## Tuning the mean nearest-neighbour distance of Al3InAs4 (P2/m) by pressure

At what pressure is the mean nearest-neighbour distance of Al3InAs4 (P2/m) equal to 2.6295 Å, within 0.0030 Å? rev-vdW-DF2 calculations in CP2K 2026.2 give the answer. Runs are possible only at the following settings: 0, 2.5, 5 and 7.5 GPa.

A run at 0 GPa yields 2.6556 Å. The current value is too high. It is known that pressure usually brings the atoms closer together. This points to 2.5 GPa, and the run there gives 2.6294 Å. This meets the target of 2.6295 Å within the tolerance, and the search ends after two runs. Between the runs, the target of 2.6295 Å lies at about 2.49 GPa.